At which pressure does the entropy at 298 K of GaAs (zinc blende) reach 33.03 J/(K·mol of atoms), within 0.06 J/(K·mol of atoms)? PET-OMAD-S calculations in UPET answer this. Only 0, 2, 4 and 6 GPa are available as settings for the runs.

At 0 GPa, the first calculation yields 33.83 J/(K·mol of atoms).

The run at the extreme setting returns a value above the target. This leaves settings on one side only, and the next candidate there is 4 GPa. It yields 33.01 J/(K·mol of atoms). We accept this result, since it falls within the tolerance around the target 33.03 J/(K·mol of atoms). The search ends after two runs.